Goal: a volume per atom of 20.78 Å³ for TiSiO4 (P6_3mc), within 0.01 Å³, by tuning the biaxial strain in the (0001) plane. Calculations: MACE-MPA-0+D3(BJ) in MACE. The settings open to me are -0.5, 0, +0.5 and +1 %, and nothing else.

Starting at -0.5 %, I get 20.60 Å³.

The current value is too low, and stretching a crystal usually gives it more volume. That points me to +0.5 %, which came out at 20.78 Å³.

Close enough to 20.78 Å³. Search done.